In this example we had 11 crystals that contain lanthanum and wanted to find one with a Young's modulus of 88 GPa, within 5 GPa. We calculated the Young's modulus with MACE-MPA-0 in MACE 0.3.16, one candidate at a time.

We began by looking up the volume per atom of each candidate, which earlier calculations had already provided. These values are collected here.

| candidate | structure | volume per atom (Å³) |
|---|---|---|
| NaLaRu2O6 | P4/mmm | 12.50 |
| CsLaNi4As4 | C2/m | 19.76 |
| LaAs | P6_3/mmc | 35.44 |
| LaSmCuO4 | I4mm | 13.99 |
| La2AlPt4Si2Ge | P2_1/m | 19.22 |
| La3Y3Ta2O14 | C2 | 14.60 |
| CsLaHf2O6 | P4/mmm | 14.49 |
| La2FeBiO6 | R-3 | 14.85 |
| La5YO9 | P3m1 | 16.09 |
| La3Y3TaNbSe14 | P1 | 26.98 |
| LaYRu4P4 | C2/m | 16.47 |

We used a trend seen in earlier results for crystals that contain lanthanum: those with a larger volume per atom mostly had a lower Young's modulus. This guided which candidate we picked.

The search started with NaLaRu2O6. The calculation gave 130 GPa.

The result was above the target. We therefore picked La5YO9, with a larger volume per atom of 16.09 Å³, and got 77 GPa.

We drew a straight line through the last two results. It reached the target at a volume per atom of about 15.34 Å³, so we took La2FeBiO6, the closest remaining candidate at 14.85 Å³. It gave 91 GPa.

That was close enough, and we had found the crystal we were after.